At which biaxial strain in the (001) plane does the mean nearest-neighbour distance of Sr2Ti3PbO9 (P4/mmm) come to 2.1066 Å, within 0.0010 Å? We settle this by calculations with PET-MAD-S 1.6 in UPET. Calculations are available only at the following settings: -1, -0.5, 0, +0.5 and +1 %.

We begin at 0 % and obtain 2.1125 Å. The value so far is too high. Since stretching a crystal usually moves its atoms apart, the next setting to try is -0.5 %, which gives 2.1090 Å. A linear estimate from the last two points puts the target near -0.84 %, so we run at -1 %, the closest setting, and obtain 2.1033 Å. No available setting reaches the target of 2.1066 Å within the tolerance. The neighbouring settings -1 % and -0.5 % give results on either side of the target, but both fall outside it. The closest is -0.5 %, with 2.1090 Å. A straight line between the two results would reach the target at about -0.71 %.